**Finding the biaxial strain in the (110) plane at which MgF2 (rutile) reaches a target density**

For MgF2 (rutile), the biaxial strain in the (110) plane is sought at which the density comes to 3.049 g/cm³, with a tolerance of 0.007 g/cm³. Each run is a CHGNet 0.3.0 calculation in the chgnet package. Calculations are available only at 0, +1, +2 and +3 %.

A first calculation at +1 % yields 3.002 g/cm³. So far the value is too low. It is known that stretching a crystal usually lowers its density. The next run accordingly used 0 % and obtained 3.051 g/cm³. With this result inside the tolerance, the search is complete. Interpolation between the runs places the exact value of 3.049 g/cm³ at about +0.04 %.